Among 12 films that contain carbon, which one has an ionisation energy equal to 3.0 eV, to within 0.1 eV? We answer this by calculating the ionisation energy of candidates in turn, using PBE in VASP.

The table below gives the mean nearest-neighbour distance of each candidate, taken from earlier calculations.

```
candidate	crystal structure	film	mean nearest-neighbour distance (Å)
SrCO3(110)	Pnma	11.2 Å	1.53
PbCO3(001)	Pnma	8.6 Å	1.54
SiPbC2(11-20)	P6_3mc	6.8 Å	1.82
LiBC(11-20)	P6_3/mmc	4.1 Å	1.69
HfC(0001)	P6_3/mmc	9.3 Å	2.22
Ag2CO3(001)	P2_1/m	5.0 Å	1.56
GePb3C2(11-20)	P3m1	4.0 Å	2.32
KCaCO3F(11-20)	P-6m2	7.7 Å	1.79
Si2SnC3(100)	Imm2	6.5 Å	1.87
Si2GeSnC2(010)	Cm	7.0 Å	1.98
Ca4TeCI2(010)	C2/m	6.2 Å	2.65
In2CO(11-20)	P3m1	3.7 Å	2.11
```

Previous results for films that contain carbon suggest that a larger mean nearest-neighbour distance generally accompanies a lower ionisation energy. The choice of candidate is guided by this.

1. For the first candidate, In2CO(11-20), we obtain an ionisation energy of 5.1 eV.
2. The result is above the target. The next candidate should have a larger mean nearest-neighbour distance, and Ca4TeCI2(010), at 2.65 Å, gives 3.0 eV.

This is the crystal that meets the target of 3.0 eV, and we stop after two runs.